The question is which of 10 crystals that contain scandium has a density of states near the Fermi level of 1.66 states/eV per atom, within 0.02 states/eV per atom. To answer it, the density of states near the Fermi level is calculated with AM05 in SIESTA, one candidate after the other. These calculations start from structures that had already been relaxed with PBEsol. For every candidate, the mean atomic mass is known in advance and given below.

| candidate | mean atomic mass (u) |
|---|---|
| La3Sc (Imm2) | 115.42 |
| La2ScFeO6 (P4/mmm) | 47.46 |
| ScB2 (P6/mmm) | 22.19 |
| KScCo2O6 (P4/mmm) | 29.79 |
| ScZnCu (Cmcm) | 57.96 |
| ScZnPt (Cmcm) | 101.81 |
| ScZnPd (Cmcm) | 72.25 |
| YSc2N3 (I4/mmm) | 36.81 |
| Sc3AlPb (Pm-3m) | 73.81 |
| ScN (rock salt) | 29.48 |

Earlier results indicate that, for crystals that contain scandium, the density of states near the Fermi level is mostly higher where the mean atomic mass is higher. The choice of candidates follows this pattern.

First in line is ScZnPd, with a calculated value of 0.59 states/eV per atom. Too low. A higher mean atomic mass should help, so La3Sc (115.42 u) comes next and yields 1.65 states/eV per atom. This crystal is the one that was looked for, and the search ends here.